### Finding a crystal with a chosen minimum direct gap among crystals of space group R3m that contain sulfur

Which of 11 crystals of space group R3m that contain sulfur has a minimum direct gap of 1.176 eV, within 0.090 eV? The minimum direct gap is calculated with r2SCAN in VASP, one candidate at a time. For each candidate, the mean nearest-neighbour distance is available from earlier calculations, as listed here.

| candidate | mean nearest-neighbour distance (Å) |
|---|---|
| ZnHg2PbS4 | 2.520 |
| GeSnTeS | 2.764 |
| CdZnS2 | 2.385 |
| Cd2TeS | 2.625 |
| HgPbS2 | 2.617 |
| ScCdPS | 2.503 |
| Zn8Se5S3 | 2.387 |
| MgZnS2 | 2.362 |
| GaInS2 | 2.557 |
| MgZn4S5 | 2.342 |
| ZnHgS2 | 2.387 |

For crystals of space group R3m that contain sulfur, earlier results suggest that the minimum direct gap tends to be smaller when the mean nearest-neighbour distance is larger. We let this guide the search. For the first candidate, GaInS2, we obtain a minimum direct gap of 1.454 eV. The result is above the target. The next candidate should have a larger mean nearest-neighbour distance, so we take HgPbS2 (2.617 Å) and obtain 1.183 eV. This crystal meets the requirement, and we stop here after two runs.